## A search by density among crystals that contain gallium

The task is to find, among 9 crystals that contain gallium, one with a density of 3.4 g/cm³, within 0.1 g/cm³. Candidates are calculated one by one with PBE0 in VASP. The mean atomic mass of each candidate is already known:

```
candidate           mean atomic mass (u)
KMg2GaS4 (I-42m)                    35.7
GaCuSe2 (I-42d)                     72.8
Ga4GeSb2Se (I-42m)                  84.3
LiMg2GaS4 (I-42m)                   31.7
Ga2CuAgSe4 (I-4)                    78.3
Mg2GaAgS4 (I-42m)                   44.3
GaSb (zinc blende)                  95.7
GaInCu2Se4 (I-4)                    78.4
SrGaSiH (P3m1)                      46.6
```

Earlier data on crystals that contain gallium help here. Those with a higher mean atomic mass tend to have a higher density. So the mean atomic mass points to the next candidate.

Start with GaInCu2Se4. Result: 5.6 g/cm³. Since the result is too high, the next candidate has a lower mean atomic mass. This is KMg2GaS4, with 35.7 u. Its result: 2.5 g/cm³. Linear estimate from the last two results: a mean atomic mass of about 48.1 u. The nearest remaining candidate is SrGaSiH (46.6 u). Result: 4.1 g/cm³. A straight line through the last two results puts the target at a mean atomic mass of about 41.8 u. Of the candidates left, Mg2GaAgS4 comes nearest, at 44.3 u. It gives 3.3 g/cm³. The result is within the tolerance. The search ends with this crystal.